The aim is to find, among 14 crystals that contain molybdenum, a crystal whose formation energy comes to -0.91 eV/atom within 0.03 eV/atom. The formation energy of one candidate at a time is calculated with r2SCAN+D3(BJ) in VASP.

The following table lists the candidates together with their volume per atom, which earlier calculations had already provided.

| candidate | structure | volume per atom (Å³) |
|---|---|---|
| MoSeS | P6_3mc | 19.08 |
| NbMoS4 | Cm | 18.43 |
| MoSeS | P-6m2 | 19.12 |
| WMo3S12 | P4 | 23.63 |
| TaW2MoS8 | Pmm2 | 18.25 |
| ReMoTe4 | Cm | 25.72 |
| WMo3Se2S6 | Pm | 18.55 |
| WMo3Te7Se | Pm | 25.19 |
| W2Mo2Se7S | P3m1 | 20.16 |
| Ta2VMoS8 | Pmm2 | 18.56 |
| TiMoTe2S2 | P3m1 | 22.16 |
| Mo2TeSe3 | P-3m1 | 21.61 |
| TaReMo2S8 | P2/m | 18.09 |
| MoN | P6_3/mmc | 9.93 |

In earlier results for crystals that contain molybdenum, a higher formation energy mostly appears together with a larger volume per atom, and the search used this relation to decide which candidates to calculate.

The search starts with NbMoS4, whose formation energy comes out at -1.16 eV/atom.

Being below the target, this calls for a larger volume per atom. The next candidate is therefore TiMoTe2S2, whose volume per atom of 22.16 Å³ leads to -0.84 eV/atom.

A straight line through the last two results puts the target at a volume per atom of about 21.34 Å³. Of the candidates left, Mo2TeSe3 comes closest, with 21.61 Å³, and gives -0.62 eV/atom.

The result for Mo2TeSe3 moved away from the target, against the rule of thumb, which shows that the volume per atom is not all that matters. The search continues from here. To bring the value down, the search turns to WMo3Se2S6, which has a smaller volume per atom of 18.55 Å³. Its result is -0.96 eV/atom.

From a straight line through the previous two points, the target should correspond to a volume per atom of about 19.00 Å³. The candidate nearest to this is MoSeS (P6_3mc), with 19.08 Å³, which gives -0.90 eV/atom.

With this the search ended, since this crystal meets the target of -0.91 eV/atom, after five runs in total.